**A target electron affinity in films with (001) faces that contain oxygen**

So we have 12 films with (001) faces that contain oxygen to pick from. Target electron affinity: 4.73 eV, tolerance 0.10 eV. Calculations are LDA in GPAW 26.7.0, one crystal at a time. Structures first, then these numbers. The structures were relaxed with PBEsol. Here is what earlier calculations give for the band gap of each candidate.

```
candidate       crystal structure                    film  band gap (eV)
SiGeO4(001)                  P2_1                   7.0 Å           3.07
GeO2(001)                  rutile                   4.3 Å           0.58
AlGaO3(001)                  C2/m                  11.1 Å           1.87
Ga2O3(001)                   C2/m                  11.3 Å           1.12
Zr3Hf2O10(001)                  –  8 Å, Hf at the surface           3.09
WPbO4(001)                 I4_1/a                  11.9 Å           2.84
Ti3Ta2O10(001)                  –  7 Å, Ta at the surface           0.18
CaMgO4(001)                P2_1/c                   7.7 Å           2.95
TiO2(001)                I4_1/amd                  14.3 Å           1.26
HfO2(001)                  rutile                   9.6 Å           3.86
SnO2(001)                P4_2/mnm                   8.0 Å           0.50
ZrO2(001)                       –   8 Å, O at the surface           3.76
```

In films with (001) faces that contain oxygen, earlier results link the two the other way round. A larger band gap mostly means a smaller electron affinity. We let that steer the choice.

First candidate: SnO2(001). Result: 6.27 eV. Too high. So next we want a larger band gap. That's AlGaO3(001), at 1.87 eV. It gives 5.12 eV. The value is too high, so we move to a larger band gap. We take WPbO4(001) (2.84 eV) and get 4.53 eV. So the search ends without a match. From what we have seen, and from the rule we used, the right crystal would have its band gap between 1.87 eV and 2.84 eV. No remaining candidate has that. The closest was WPbO4(001), with 4.53 eV.